# Finding a crystal of the desired maximum atomic spin moment among films that contain platinum

Among 8 films that contain platinum, one was sought whose maximum atomic spin moment came to 0.899 μB, to within 0.080 μB. The candidates were calculated one by one with PBEsol, using FLEUR. The calculations started from structures that had already been relaxed with PBE. For each candidate, the density of states near the Fermi level was available from previous calculations, as the table shows.

```
candidate	crystal structure	film	DOS within 0.2 eV of the Fermi level (states/eV per atom)
Ni3PdPt(100)	–	8 Å, Pd at the surface	1.67
PtRh(111)	–	9 Å, Rh at the surface	2.08
Co3Ni2PtIr2(100)	–	10 Å, Pt at the surface	1.39
MnNi3Pt(100)	–	8 Å, Mn at the surface	1.20
CoNiPt2(110)	Pmmm	8.7 Å	1.26
FeCoPt(0001)	–	12 Å, Pt at the surface	0.76
Fe2Ni2Pt(001)	–	13 Å, Pt at the surface	0.95
Ni2Pt(100)	Immm	6.7 Å	1.64
```

For films that contain platinum, earlier work had found that the maximum atomic spin moment tended to be smaller when the density of states near the Fermi level was higher. This served as a guide in choosing candidates.

A first calculation, for MnNi3Pt(100), gave a maximum atomic spin moment of 3.763 μB. The result exceeded the target, and a candidate with a higher density of states near the Fermi level was chosen, PtRh(111) at 2.08 states/eV per atom. This gave 0.615 μB. This was too low, so a crystal with a lower density of states near the Fermi level was taken next: Ni3PdPt(100), whose density of states near the Fermi level was 1.67 states/eV per atom. It gave 0.891 μB. This crystal was therefore the one sought, and the search ended after three runs.